# Which of the crystals that contain aluminium has the wanted bulk modulus

This search goes through 15 crystals that contain aluminium for a bulk modulus of 98.92 GPa, within 6.00 GPa. MACE-MPA-0 calculations in MACE 0.3.16 treat one candidate at a time.

Each candidate's mean nearest-neighbour distance is already known from earlier calculations, as listed below.

<table>
<tr><th>candidate</th><th>mean nearest-neighbour distance (Å)</th></tr>
<tr><td>Al6SbN5 (Cm)</td><td>1.940</td></tr>
<tr><td>LiAl5O8 (Pmna)</td><td>1.845</td></tr>
<tr><td>Al6GaBAs8 (P3m1)</td><td>2.408</td></tr>
<tr><td>Al4CuRh (C2/m)</td><td>2.627</td></tr>
<tr><td>SrZrAl4Pd4 (P4mm)</td><td>2.618</td></tr>
<tr><td>Al8Si3C3 (Cm)</td><td>2.131</td></tr>
<tr><td>Sc3Al3Ga2N8 (Pm)</td><td>1.946</td></tr>
<tr><td>VAlO3 (R32)</td><td>1.941</td></tr>
<tr><td>Al3Ni2Au3 (P4mm)</td><td>2.588</td></tr>
<tr><td>Zn2AlAgTe4 (I-42m)</td><td>2.685</td></tr>
<tr><td>CsRbAl2As2O7 (Imm2)</td><td>1.981</td></tr>
<tr><td>Ti2AlCu (Pmmm)</td><td>2.726</td></tr>
<tr><td>AlIn5Pd3 (P3m1)</td><td>2.728</td></tr>
<tr><td>Ti2TaAl3Co6 (Pmm2)</td><td>2.495</td></tr>
<tr><td>Al2GaIn4Sb7 (R3m)</td><td>2.755</td></tr>
</table>

Earlier results for crystals that contain aluminium show that those with a larger mean nearest-neighbour distance mostly have a lower bulk modulus. This guides the choice of candidate.

The search starts with Zn2AlAgTe4, which gives 41.14 GPa. Below the target. Al8Si3C3 has a smaller mean nearest-neighbour distance, 2.131 Å, and gives 100.80 GPa. The result lies within the tolerance, so this is the crystal being sought.